Selecting from crystals of two elements for a required longitudinal speed of sound

Among 11 crystals of two elements, we search for one whose longitudinal speed of sound is 2.4 km/s within 0.2 km/s. The candidates are calculated one by one with PET-OMAD-S, using UPET 0.3.1. For every candidate we already know the mean atomic mass, as listed below.

```
candidate           mean atomic mass (u)
TiSi (Cmmm)                        37.98
AgAu (P4/mmm)                     152.42
ZrSe (WC type)                     85.10
SnPb (P4/mmm)                     162.95
SnSe (rock salt)                   98.84
Ag3Sn (Cu3Au type)                110.58
Ag2Te (Cmce)                      114.45
Nb3Ag (Fm-3m)                      96.65
YNb (WC type)                      90.91
GaN (rock salt)                    41.87
Si9C (Cm)                          26.48
```

In crystals of two elements, as earlier results show, the longitudinal speed of sound mostly decreases as the mean atomic mass becomes higher. This served as our guide in the search. The first candidate is GaN, and its longitudinal speed of sound comes out as 7.8 km/s. Since the value is too high, the next choice is AgAu, with a higher mean atomic mass of 152.42 u. Its result is 3.5 km/s. Too high, so we move to a higher mean atomic mass. The candidate SnPb has 162.95 u and gives 2.5 km/s. This crystal is the one the search was after. Finding it took three runs in total.